We want the share of Tl replaced by Zn at which YTl (CsCl type) has a volume per atom of 23.45 Å³, give or take 0.20 Å³. I used PET-OMAD-S in UPET to find it. I can only run it at 0, 33.3, 66.7 and 100 %.

Starting at 0 %, I got 26.02 Å³.

My first run sat at the very end of the available settings. Its value came out too high. So the search can only move in one direction. I ran 66.7 % next. The result is 23.36 Å³. That is close enough to the target of 23.45 Å³, and I stopped there.